**Screening crystals that contain gallium for a target Debye temperature**

Among 13 crystals that contain gallium, the search looks for one with a Debye temperature of 172.91 K, within 10.00 K. Each candidate is calculated separately with PET-OMAD-S in UPET 0.3.1. The following table lists the mean nearest-neighbour distance for each candidate, taken from earlier calculations.

| candidate | structure | mean nearest-neighbour distance (Å) |
|---|---|---|
| Sc2Ga2InN5 | C2/m | 2.152 |
| Sc3Ta3AlGaN2 | Amm2 | 2.283 |
| Al2GaIn3As3P3 | Cm | 2.471 |
| Ta3Ga2 | P4/mbm | 2.549 |
| AlGa2In3As6 | C222 | 2.513 |
| GaCu2BS4 | I-4 | 2.064 |
| GaCd3N | Pm-3m | 2.458 |
| GaCuSeS | P-4 | 2.312 |
| SrGa2Pt3 | P6/mmm | 2.674 |
| AlGaIn2Sb3As | Cm | 2.608 |
| GaAs | NiAs type | 2.668 |
| GaBSbP | P3m1 | 2.140 |
| GaCd3Pt2 | Pn-3m | 2.707 |

The choice of candidate follows a trend from earlier results for crystals that contain gallium: where the mean nearest-neighbour distance is larger, the Debye temperature is mostly lower.

First calculated is GaCd3Pt2. Its Debye temperature comes out as 127.67 K.

Too low. The next candidate, AlGaIn2Sb3As, has a smaller mean nearest-neighbour distance of 2.608 Å and gives 221.86 K.

The linear estimate from the last two results is a mean nearest-neighbour distance of about 2.659 Å. The closest remaining candidate is GaAs, with 2.668 Å. It gives 170.86 K.

With this value inside the tolerance, the crystal is the one sought, and the workflow finishes after three runs.